Using PBE in Quantum ESPRESSO, calculate the band gap of 11 crystals that contain scandium one by one until one comes to 2.436 eV within 0.100 eV.

The candidates and their mean nearest-neighbour distances, known from earlier runs:

| candidate | mean nearest-neighbour distance (Å) |
|---|---|
| Sc2TaNbSe6 (R3) | 2.6535 |
| Sc5Si3 (P6_3/mcm) | 2.7504 |
| ScZr2Al (Heusler) | 3.0123 |
| Sr4ScNbO8 (C2/m) | 2.1465 |
| Sc2Ge2O7 (C2/m) | 1.8248 |
| ScTaPb2O6 (Fm-3m) | 2.1885 |
| ScAlInBiO6 (R3) | 2.0474 |
| ScGaO3 (R3c) | 1.9776 |
| Sc2AlInN4 (Pmmm) | 2.1694 |
| LaYSc2O6 (P-6m2) | 2.1273 |
| ScTa (P4/mmm) | 2.8984 |

In earlier results for crystals that contain scandium, a smaller band gap was mostly found together with a larger mean nearest-neighbour distance. This steers the choice.

Began with ScAlInBiO6 and got 3.062 eV. Result above target. Next candidate Sc2AlInN4, whose mean nearest-neighbour distance of 2.1694 Å is larger. It gives 0.883 eV. The last two results, joined by a straight line, meet the target at a mean nearest-neighbour distance of about 2.0824 Å. Of the remaining crystals, LaYSc2O6 (2.1273 Å) is closest. It gives 3.193 eV. The value is too high, so the next pick has a larger mean nearest-neighbour distance. Sr4ScNbO8, with 2.1465 Å, gives 2.404 eV. This is the crystal sought (target 2.436 eV). Search stopped after four runs.